Search over pressure for a chosen lattice parameter a of Mo3O (P-31c)

This search determined the pressure at which the lattice parameter a of Mo3O (P-31c) equalled 4.9687 Å within 0.0020 Å, using PBEsol in VASP 6.6.1. At no setting other than 0, 1.5, 3 and 4.5 GPa was a run possible.

The run at 0 GPa came first and gave 4.9814 Å. It was known that pressure usually shortens the lattice parameters. As the value was too high, 3 GPa was chosen next, and it gave 4.9540 Å. The straight line through the two most recent results crossed the target near 1.4 GPa. At 1.5 GPa, the nearest available setting, the result was 4.9679 Å. This was within the tolerance, and the search ended.